## Search over biaxial strain in the (001) plane for the volume per atom of RbCr5S8 (C2/m)

Looking for the biaxial strain in the (001) plane that gives RbCr5S8 (C2/m) a volume per atom of 19.294 Å³ (within 0.020 Å³). Using PET-OMat-S in UPET. We can compute at 0, +0.5, +1 and +1.5 % and at no other settings.

Initial setting 0 %. Got 19.177 Å³.

So far the value is too low. We know that stretching a crystal usually gives it more volume. That points to +0.5 %, which gives 19.297 Å³.

Close enough to 19.294 Å³. Search done after two runs.